Looking for the biaxial strain in the (10-10) plane that gives Li9P2N (R-3m) the wanted volume per atom

At which biaxial strain in the (10-10) plane does the volume per atom of Li9P2N (R-3m) come to 15.384 Å³, give or take 0.090 Å³? We answer this with PBEsol runs in VASP 6.6.1. The available settings are limited to -3, -1.5, 0, +1.5 and +3 %, and the answer must be sought among these.

We started at 0 % and got 16.273 Å³. The value so far is too high. Since stretching a crystal usually gives it more volume, the next run uses -1.5 %, which gives 15.837 Å³. The linear estimate says about -3.1 %. We ran the nearest available setting, -3 %, and got 15.402 Å³. That is within the tolerance, so the search stops here after three runs.